Tuning the electron affinity of B2PN (P3m1) by thickness of a film with (11-20) faces

At which thickness of a film with (11-20) faces does the electron affinity of B2PN (P3m1) reach 4.788 eV, within 0.070 eV? We answer this with calculations using HSE06@PBE in GPAW. The structures used here are not relaxed with the same method. They were relaxed earlier with PBEsol. Runs can be done at 4.3, 5.8, 7.2 and 8.6 Å, and at no other setting.

We start at 7.2 Å. The result is 3.414 eV.

The result is too low, and one point does not give a direction. A second run at 4.3 Å gives 4.837 eV.

The result meets the target of 4.788 eV within the tolerance. The search stops here.